At what pressure does MgZnCd2S4 (Pmmm) have a lattice parameter c of 7.32 Å, within 0.01 Å? This is determined by calculation, using PBE in the unnamed code. Runs are limited to 0, 3, 6 and 9 GPa, and no intermediate settings are available.

The first run, at 0 GPa, gives 7.57 Å. It is known that pressure usually shortens the lattice parameters. As the present value is too high, the next run uses 6 GPa, which returns 7.40 Å. On a linear estimate the target lies at roughly 8.8 GPa, so the next run was at 9 GPa. It gives 7.33 Å. That lies within tolerance, and no further runs are needed.